This study searches 10 films that contain niobium for a density of states near the Fermi level of 1.18 states/eV per atom within 0.02 states/eV per atom. Each candidate is evaluated in turn with PBEsol as implemented in the unnamed plane-wave code. The mean nearest-neighbour distance of each candidate, known from earlier calculations, is listed below.

```
candidate       crystal structure    film  mean nearest-neighbour distance (Å)
NbSiAs(100)                P4/nmm   8.7 Å                                2.562
Nb2N3(10-10)                P-3m1  10.4 Å                                1.806
TaNb2N3(11-20)              P-6m2   7.3 Å                                2.127
TiNbGe4(110)                 F222   6.5 Å                                2.523
NbRh(101)                  P4/mmm   6.8 Å                                2.700
NbNi4P2(001)             P4_2/mnm   5.3 Å                                2.260
Ta2NbN3(10-10)              P-62c   9.0 Å                                2.026
Nb5CN4(110)                  I4/m   9.9 Å                                2.083
Nb2Mo3(010)                  C2/m  13.5 Å                                2.685
HfTa2NbC4(010)               C2/m   7.9 Å                                2.147
```

Among films that contain niobium, previous calculations show that a larger mean nearest-neighbour distance generally accompanies a higher density of states near the Fermi level. The selection is informed by this correlation.

HfTa2NbC4(010) is calculated first and gives 0.36 states/eV per atom. With the value too low, a larger mean nearest-neighbour distance is sought, and Nb2Mo3(010) (2.685 Å) is selected. It returns 0.75 states/eV per atom. The result is below the target, so NbRh(101), with a larger mean nearest-neighbour distance of 2.700 Å, is calculated next and gives 1.18 states/eV per atom. Agreement with 1.18 states/eV per atom is achieved within the tolerance, identifying this crystal as the one sought.